We now ask which of 9 crystals of three elements has an effective hole mass of 2.01 mₑ, within 0.07 mₑ, calculating the effective hole mass for one candidate at a time with PBE in ABINIT. Before starting, we list the band gap of each candidate, which is known from earlier calculations.

| candidate | band gap (eV) |
|---|---|
| ZrSn3C4 (P-43m) | 1.690 |
| CdPbS2 (P3m1) | 1.253 |
| AlInS3 (R3c) | 1.375 |
| ScTaO4 (I-4m2) | 2.806 |
| AlGa4P5 (Cm) | 1.664 |
| LuGaO3 (R32) | 2.777 |
| KTaO3 (R-3) | 4.538 |
| SnSiO4 (C222_1) | 2.941 |
| Al5GaN6 (P3m1) | 3.331 |

For crystals of three elements, earlier results suggest that the band gap and the effective hole mass tend to rise together: a larger band gap mostly comes with a larger effective hole mass. This helps us choose among the candidates.

Beginning with CdPbS2, we find an effective hole mass of 0.79 mₑ. To raise the result, a candidate with a larger band gap is selected: LuGaO3 (2.777 eV), giving 2.02 mₑ. With this result inside the tolerance, we have found the crystal we were looking for.